**Target electron affinity in sheets that contain germanium**

Goal: find one of 13 sheets that contain germanium with an electron affinity of 3.64 eV, within 0.06 eV. Candidates are calculated one by one with LDA in GPAW with local orbitals. The structures used here come from an earlier relaxation with rev-vdW-DF2. The table lists the band gap of each candidate from earlier calculations.

```
candidate          form  band gap (eV)
GePbPBr    single layer           0.70
Ge3SnSe4       2 layers           0.87
Ge4TeSeS2  single layer           1.12
GeI2           3 layers           1.96
Sc2Ge2S5       2 layers           0.95
Ge2SeS     single layer           1.24
Ge2TeSe    single layer           0.62
GeS            2 layers           1.40
GeSe           3 layers           0.87
Sc2Ge2Se5  single layer           0.92
Ge4TeSe3       2 layers           0.71
GeSnS2     single layer           0.97
GeSnTeSe       4 layers           0.58
```

In earlier results for sheets that contain germanium, the band gap and the electron affinity mostly move in opposite directions. A larger band gap points to a smaller electron affinity. This guides the search.

1. We start with Ge2TeSe. It gives 3.88 eV.
2. Too high. We pick a candidate with a larger band gap, GePbPBr (0.70 eV). The result is 4.53 eV.
3. The result for GePbPBr moved away from the target, against the rule of thumb. So band gap is not all that counts. The search goes on. Since the result exceeds the target, the search turns to Ge2SeS, whose band gap is larger, at 1.24 eV. Its result is 3.68 eV.

This crystal meets the target of 3.64 eV. The search ends here.